The search is for a crystal among 13 films that contain selenium whose electron affinity is 3.6 eV within 0.1 eV. Calculations with LDA in GPAW 26.7.0 are done for one candidate at a time. The following table lists the previously calculated band gap of each candidate.

```
candidate	crystal structure	film	band gap (eV)
Pb2TeSe(11-20)	R-3m	8.8 Å	0.8
Zn2SeS(11-20)	P3m1	7.7 Å	2.3
Fe3Se2S4(001)	–	8 Å, Se at the surface	0.3
Sc2SeS2(100)	I-4m2	7.6 Å	0.5
BiSeI(010)	Pnma	6.3 Å	1.1
Bi2Se3(100)	Pnma	17.5 Å	0.8
Bi3SbTe5Se(010)	Cm	8.6 Å	0.3
CdSe(10-10)	wurtzite	14.8 Å	0.9
MgZnSe2(11-20)	R3m	6.1 Å	2.2
GaTlSe2(100)	I4/mcm	7.8 Å	0.7
GaCu2BSe4(100)	I-4	5.3 Å	0.5
ZnCd2SeS2(010)	Cm	6.0 Å	1.7
Mg2SeS(11-20)	R3m	14.2 Å	2.8
```

Previous results on films that contain selenium were used as a guide. For these, a larger band gap has mostly been accompanied by a smaller electron affinity.

A first calculation for MgZnSe2(11-20) yields 3.8 eV. This is too high, so a crystal with a larger band gap is taken next: Zn2SeS(11-20), with a band gap of 2.3 eV. It gives 3.8 eV. Too high a value is obtained, so the search moves to a larger band gap. Mg2SeS(11-20), at 2.8 eV, gives 3.6 eV. The result lies within tolerance, so this is the crystal being searched for.